The uniaxial stress of Ga2O3 (R-3c) is to be brought to -2.63 GPa, within 0.60 GPa, by choosing the strain along [0001] under uniaxial stress. The calculations use Quantum ESPRESSO with PBEsol. Calculations can be done at -2, -1, +1 and +2 % and at no other setting.

Starting at -2 %, the result is -5.67 GPa.

It is known that more stretching needs more tensile stress. With the current value too low, the search continues at +1 %, which yields 2.85 GPa.

A linear estimate from the last two runs puts the target at about -0.9 %. The nearest available setting, -1 %, gives -2.83 GPa.

The result lies close enough to -2.63 GPa, so the search stops after three runs.